The question is which of 13 crystals that contain indium has a minimum optical phonon frequency of 59 cm⁻¹, within 3 cm⁻¹. We calculate the minimum optical phonon frequency for one candidate at a time, with PET-OMat-S in UPET 0.3.1. The table below lists the bulk modulus of each candidate, known from earlier calculations.

| candidate | structure | bulk modulus (GPa) |
|---|---|---|
| Ti3InN4 | Pm-3m | 231 |
| TiInN2 | P4/mmm | 191 |
| InCu2Sn | P-6m2 | 72 |
| InFe6Si | R-3m | 129 |
| LuIn3C3 | P6_3/mmc | 106 |
| Sc5In2N7 | C2/m | 181 |
| InBAsP | Pmn2_1 | 82 |
| Al2In2CoAu | R-3m | 71 |
| InSn5 | F222 | 44 |
| ZrTiInC | P-6m2 | 112 |
| Ga3InSbAs3 | Pmm2 | 51 |
| AlInSbP | Pmm2 | 53 |
| InAlSb2 | R3m | 43 |

For crystals that contain indium, earlier results indicate that the minimum optical phonon frequency is mostly higher when the bulk modulus is higher. The next candidate is chosen with this in mind.

For InAlSb2, the first candidate, the minimum optical phonon frequency is 36 cm⁻¹.

That is too low, so a crystal with a higher bulk modulus is next: InBAsP, with a bulk modulus of 82 GPa. It gives 61 cm⁻¹.

This crystal is therefore the one we were looking for, and the search ends after two runs.